The biaxial strain in the (001) plane is sought at which ScAlGaN3 (I4mm) has a minimum direct gap of 0.882 eV, within 0.004 eV, using calculations with revPBE in GPAW. Runs could be performed at -3, -2, -1 and 0 % and at no other settings.

A first calculation at 0 % gives 0.933 eV. The first run, at the extreme end of the available settings, gives a value above the target, so only the settings on one side remain. The next is -1 %, which gives 0.913 eV. A straight line through the last two runs reaches the target at about -2.5 %. The nearest available setting, -3 %, gives 0.846 eV. Drawn through the last two runs, a straight line meets the target at about -1.9 %. The next run is at -2 %, the nearest setting, and gives 0.884 eV. This lies within the tolerance, and the search ends after four runs.